## Search over biaxial strain in the (100) plane for a target in-plane stress in LiAgBrCl (P4/mmm)

We search for the biaxial strain in the (100) plane at which the in-plane stress of LiAgBrCl (P4/mmm) reaches -0.59 GPa within 0.10 GPa, computing each run with MACE-MPA-0 in MACE. The setup permits runs at -2.4, -1.2, +1.2 and +2.4 %. No intermediate or further settings enter the calculation.

We start at -2.4 % and obtain -1.12 GPa.
So far the value is too low. We know that more stretching needs more tensile stress. The next run therefore uses +1.2 % and returns 0.53 GPa.
The last two runs define a line that meets the target at roughly -1.2 %. We take the nearest setting, -1.2 %, and get -0.55 GPa.
The result meets the target of -0.59 GPa within the tolerance, so the search stops here.